The task is to find, among 9 point defects in crystals that contain hafnium, a crystal with a defect formation energy of 3.94 eV, within 0.30 eV. Candidates are calculated one at a time with r2SCAN in VASP.

Values of maximum shift of a host atom for all candidates are available from previous calculations:

| candidate | crystal structure | defect | max. shift of a host atom (Å) |
|---|---|---|---|
| HfTiSi3Ge | Cm | Ti vacancy (site 2 of 2), cell of 23 atoms | 0.106 |
| HfTi3Ni4Si4 | P-43m | Ni-on-Ti antisite, cell of 24 atoms | 0.017 |
| Zr2HfTiO8 | Cmm2 | O vacancy (site 2 of 4), cell of 23 atoms | 0.173 |
| HfTiTa2Si8 | Pm | Ta-on-Si antisite (site 3 of 8), cell of 24 atoms | 0.240 |
| Mg4HfTiO8 | P222_1 | Mg vacancy (site 2 of 3), cell of 27 atoms | 0.246 |
| Hf3TiC4 | Pmmm | Ti vacancy, cell of 31 atoms | 0.167 |
| HfH2 | I4/mmm | Hf interstitial, cell of 25 atoms | 1.059 |
| HfTi2N3 | P-3m1 | Ti-on-Hf antisite, cell of 24 atoms | 0.048 |
| HfNbAlC | P-3m1 | Hf vacancy, cell of 31 atoms | 0.091 |

As a guide, earlier data on point defects in crystals that contain hafnium show that the defect formation energy is mostly higher for those whose maximum shift of a host atom is larger. The search starts with the Mg vacancy in Mg4HfTiO8, which gives 9.26 eV. With the result too high, the search turns to a smaller maximum shift of a host atom. The Ni-on-Ti antisite in HfTi3Ni4Si4, with 0.017 Å, gives 3.86 eV. The search ends here, since this crystal meets the target within the tolerance.